## Exercise: the mean nearest-neighbour distance of Zr3HfSe8 (P-43m) as a function of the pressure

For Zr3HfSe8 (P-43m), we look for the pressure at which the mean nearest-neighbour distance comes to 2.6697 Å, allowing a deviation of 0.0009 Å. Each run uses GFN1-xTB in tblite. Calculations are available only at the following settings: 0, 0.5, 1 and 2 GPa.

To start, we try 0 GPa, which gives 2.6785 Å. Physics tells us that pressure usually brings the atoms closer together. With the current value too high, the search moves to 1 GPa, which gives 2.6691 Å.

With 2.6691 Å at 1 GPa, the target is met. In total, two runs were needed. An interpolated estimate for exactly 2.6697 Å is about 0.936 GPa.